**Worked example: which strain along [001] under uniaxial stress yields the wanted volume per atom for SrLi2Nb2O7 (I4/mmm)**

Problem: at which strain along [001] under uniaxial stress does the volume per atom of SrLi2Nb2O7 (I4/mmm) reach 12.510 Å³, within 0.006 Å³? We answer this with calculations using SevenNet-l3i5 in SevenNet 0.13.0. The allowed settings are 0, +0.5, +1 and +1.5 %, and no others.

The first run is at 0 %. It gives 12.383 Å³.

The value so far is too low. We know that stretching a crystal usually gives it more volume. This tells us which side to search. The next setting is +1 %, and it gives 12.468 Å³.

The linear estimate is +1.49 %. Of the available settings, +1.5 % is nearest. It yields 12.511 Å³.

That is close enough to 12.510 Å³. No further run is needed.